Among 10 crystals of space group Pmm2, we look for one with a band gap of 1.624 eV within 0.100 eV. The band gap is calculated for one candidate at a time with PBE0 in VASP 6.6.1. The structures were not relaxed with the method used here but with PBE. The mean atomic mass is available for all candidates and appears in the following table.

| candidate | mean atomic mass (u) |
|---|---|
| Al2In2SbAsP2 | 68 |
| SrTi2PbO6 | 49 |
| ScAl2InN4 | 34 |
| CsBiTeSe | 137 |
| CaTi2PbO6 | 44 |
| Hf2PdPtSiGe | 127 |
| Ba2HfTiO6 | 60 |
| BaTi2PbO6 | 54 |
| SrZrTiPbO6 | 53 |
| YAl2InN4 | 39 |

Among crystals of space group Pmm2, a higher mean atomic mass mostly goes with a smaller band gap. This is known from earlier results. We use it to choose the next candidate. Starting with SrZrTiPbO6, the result is 4.458 eV. The value lies above the target. The next choice is Hf2PdPtSiGe, with a higher mean atomic mass of 127 u. It gives 1.635 eV. The crystal therefore meets the target. No further candidates were examined.